Question: which of 11 films that contain oxygen reaches an ionisation energy of 1.581 eV, within 0.060 eV? Candidates are taken one by one and calculated with PBEsol in Quantum ESPRESSO. From previous calculations, the mean nearest-neighbour distances of the candidates are:

| candidate | crystal structure | film | mean nearest-neighbour distance (Å) |
|---|---|---|---|
| K2PdO2(010) | Immm | 5.3 Å | 2.20 |
| Al2O3(001) | C2/m | 10.9 Å | 1.77 |
| TiO2(001) | – | 7 Å, O at the surface | 1.93 |
| AlInO3(10-10) | P6_3/mmc | 11.3 Å | 1.91 |
| CaAlInO4(11-20) | R3m | 5.1 Å | 1.94 |
| MgZn3O4(100) | Imm2 | 6.9 Å | 1.93 |
| Mg3ZnO4(010) | C2/m | 7.5 Å | 2.03 |
| Li5AlO4(010) | Pmmn | 12.8 Å | 1.83 |
| SrCaTi2O6(100) | I-42m | 5.4 Å | 1.94 |
| Li2SnO3(100) | Cmc2_1 | 10.1 Å | 1.91 |
| MgZnO2(11-20) | P3m1 | 9.8 Å | 1.93 |

The choice is guided by a trend seen earlier for films that contain oxygen. Those with a larger mean nearest-neighbour distance mostly show a lower ionisation energy.

The first candidate is Al2O3(001), with an ionisation energy of 6.634 eV. That is above the target, so the next candidate has a larger mean nearest-neighbour distance: K2PdO2(010), at 2.20 Å. It gives 1.574 eV. Since this lies within the tolerance, the search ends with this crystal.